**Search over biaxial strain in the (010) plane for a target volume per atom in Si15Ge (Amm2)**

Sought here is the biaxial strain in the (010) plane at which Si15Ge (Amm2) attains a volume per atom of 20.45 Å³, within 0.02 Å³, as calculated with PBEsol in GPAW 26.7.0. For this search, the permitted settings are 0, +0.5, +1 and +1.5 % and no others.

Starting at 0 %, the calculation yields 20.28 Å³.

Because stretching a crystal usually gives it more volume, a value that is too low calls for a move toward +0.5 %. The run there gives 20.44 Å³. With this, the search is complete after two runs.